### Crystals of three elements: search for a crystal with the required density

Among 10 crystals of three elements, a crystal with a density of 4.47 g/cm³ (tolerance 0.30 g/cm³) was sought. Each candidate was calculated in turn with PBEsol in the unnamed code. For all candidates, the mean atomic mass was available beforehand, as listed below.

| candidate | mean atomic mass (u) |
|---|---|
| Al4SbN3 (Cm) | 34 |
| AlGaC (half-Heusler) | 36 |
| Cu4Ag3Pt (R3m) | 97 |
| AlCu2Pt (Heusler) | 87 |
| BaTiF6 (R-3m) | 37 |
| Cd4PbTe5 (C2/m) | 129 |
| Pd2SnBi (P-6m2) | 135 |
| ScZrHg6 (P-6m2) | 167 |
| TaNb3Se8 (Cmmm) | 91 |
| Al2In3As5 (Imm2) | 77 |

For crystals of three elements, earlier results indicated that the density was mostly higher where the mean atomic mass was higher. The search made use of this.

AlCu2Pt was calculated first. Its density came out at 11.18 g/cm³. With the result too high, the search moved to a lower mean atomic mass: Al4SbN3 (34 u), which gave 3.81 g/cm³. By linear estimate, the target corresponded to a mean atomic mass of about 39 u. BaTiF6 was the closest remaining match at 37 u and gave 4.40 g/cm³. This crystal satisfied the criterion, and the search was closed.